Finding the biaxial strain in the (0001) plane that gives HfSn2S6 (P-3m1) a target effective hole mass

Search over biaxial strain in the (0001) plane for HfSn2S6 (P-3m1), target effective hole mass 0.355 mₑ within 0.003 mₑ, using PBEsol in SIESTA. All structures had been relaxed with r2SCAN+D3(BJ) before these calculations. The settings are limited to -3, -2, -1 and 0 %.

Start at 0 %, giving 0.960 mₑ.

Too high at the first run, which used the outermost setting. The next run therefore uses -2 % and gives 0.354 mₑ.

The target of 0.355 mₑ is met within tolerance, so the search stops here.